This search concerns TiWO5 (Pm) and its density. The target is 6.012 g/cm³, with a tolerance of 0.020 g/cm³. The setting to vary is the biaxial strain in the (001) plane, and the runs use r2SCAN in VASP. We can run calculations at the following settings only: -2, -1, 0, +1 and +2 %.

A first calculation at −2 % yields 6.330 g/cm³. The current value is too high. From physics, stretching a crystal usually lowers its density. The search therefore moves to −1 %. This run gives 6.260 g/cm³. A linear estimate from the last two runs puts the target near +2.5 %. The closest setting that can be used is +2 %. The run there gives 6.015 g/cm³. The result lies within the tolerance. The search took three runs in total.